# Dependence of the density of TiTa2C3 (P-3m1) on the strain along [0001] under uniaxial stress

Calculations with CHGNet 0.3.0, performed in the chgnet package, are used to find the strain along [0001] under uniaxial stress at which TiTa2C3 (P-3m1) has a density of 11.31 g/cm³, allowing a deviation of 0.01 g/cm³. Calculations are available only at the settings -3.6, -2.4, -1.2 and 0 %.

At 0 %, the first calculation yields 11.28 g/cm³. It is established that stretching a crystal usually lowers its density. Since the value so far is too low, the search moved to -1.2 %, where the calculation gave 11.31 g/cm³. That result is within the tolerance, and the search is complete after two runs.